### Searching crystals of space group P2_1/c for a crystal with a chosen minimum direct gap

This search aims to find which of 8 crystals of space group P2_1/c reaches a minimum direct gap of 1.7 eV, to within 0.1 eV. The calculations use PBE in SIESTA 5.4.2, one crystal after another. These calculations started from structures already relaxed with r2SCAN. Each candidate comes with a known mean atomic mass, collected in the table below.

```
candidate	mean atomic mass (u)
NaHSO4	17
BaSnS2	80
NaHSeO4	24
LaTaO4	64
YNbO4	41
HfSnO4	60
RbBSe3	67
IrAs2	114
```

Past results for crystals of space group P2_1/c suggest that a higher mean atomic mass mostly comes with a smaller minimum direct gap. The search leans on that tendency when picking candidates.

1. To start with, LaTaO4 is calculated and gives 3.5 eV.
2. Being too high, the result points towards a higher mean atomic mass, so BaSnS2 is tried next. Its mean atomic mass is 80 u, and it yields 1.8 eV.

This is within the tolerance of the target value, so this crystal is the answer.